This section searches for the pressure at which ZnGa6SiN8 (Pm) has a minimum direct gap of 3.99 eV, within 0.02 eV. The runs use PBE0@PBE in GPAW 26.7.0. These calculations start from structures that had already been relaxed with PBEsol. Results are available for 0, 3, 6, 9 and 12 GPa, and nowhere in between.

At 0 GPa, the starting run gives 3.83 eV. Starting from an end of the range produced a value that was too low, so all remaining candidates lie on one side. Next in line is 3 GPa, with a result of 3.95 eV. Still short of the target, though in the right direction. Going on to 9 GPa gives 4.16 eV. Between 3 GPa and 9 GPa the value passes the target. A run at 6 GPa, in that range, gives 4.06 eV. Although the target of 3.99 eV lies between the results for 3 GPa and 6 GPa, no available setting reaches it within the tolerance. These two settings are neighbours. The closest result belongs to 3 GPa, at 3.95 eV, and interpolating linearly gives about 4.1 GPa for the target.

The table below lists every run described above, in the order in which they were made.

```
pressure (GPa)  minimum direct gap (eV)
0                                  3.83
3                                  3.95
9                                  4.16
6                                  4.06
```